**Selecting from crystals that contain calcium by refractive index**

Using PBEsol in Quantum ESPRESSO, we calculate the refractive index of 10 crystals that contain calcium one after the other until one reaches 1.953 within 0.020. The table below lists the band gap for every candidate, taken from earlier calculations.

| candidate | structure | band gap (eV) |
|---|---|---|
| Ca6As3BrCl2 | P31m | 1.7 |
| Ca3PF3 | Pm-3m | 2.2 |
| SrCa2Te3 | P-3m1 | 1.4 |
| Na3CaBiSe4 | P-43m | 1.9 |
| CaCO3 | R-3c | 5.0 |
| CaI2 | Pnnm | 3.3 |
| CaSnO3 | R-3 | 3.1 |
| SrCa3Se4 | Pm-3m | 1.9 |
| CaSi6N8 | Imm2 | 3.1 |
| Ca2SiO4 | I4/mmm | 4.3 |

The choice of the next candidate follows a trend seen in earlier results for crystals that contain calcium: a larger band gap mostly comes with a lower refractive index.

A first calculation, for SrCa3Se4, returns 2.397.

This result is too high, so we turn to a crystal with a larger band gap: CaI2, whose band gap is 3.3 eV. It gives 1.998.

Since the result exceeds the target, the next candidate has a larger band gap. We take Ca2SiO4 (4.3 eV) and find 1.947.

Here the result agrees with the target of 1.953, which identifies this crystal as the one sought.